# Identifying a crystal with a set minimum direct gap among crystals of space group I4_1/amd

Among 9 crystals of space group I4_1/amd, we search for one with a minimum direct gap of 3.26 eV within 0.10 eV. Candidates are computed one by one using r2SCAN in GPAW 26.7.0. Earlier calculations give the mean nearest-neighbour distance of each candidate, as listed below.

```
candidate	mean nearest-neighbour distance (Å)
LuVO4	1.80
LuVS4	2.24
ScAsO4	1.77
CaCu2O2	1.94
YVSe4	2.37
LuVSe4	2.36
CaHfN2	2.22
MgZnO2	2.10
CdFe2O4	2.05
```

Among crystals of space group I4_1/amd, a larger mean nearest-neighbour distance has mostly gone with a smaller minimum direct gap in earlier results. The choice of candidates follows this trend.

The first candidate, ScAsO4, gives a minimum direct gap of 4.60 eV.

A larger mean nearest-neighbour distance is needed, and CdFe2O4 (2.05 Å) is calculated next, returning 1.14 eV.

From a straight line through the two latest points, the target lies near a mean nearest-neighbour distance of 1.88 Å. We calculate CaCu2O2, at 1.94 Å, and obtain 1.68 eV.

Next is LuVO4, whose mean nearest-neighbour distance of 1.80 Å is smaller. Its result is 3.32 eV.

The result matches the target of 3.26 eV, so this crystal is the one sought.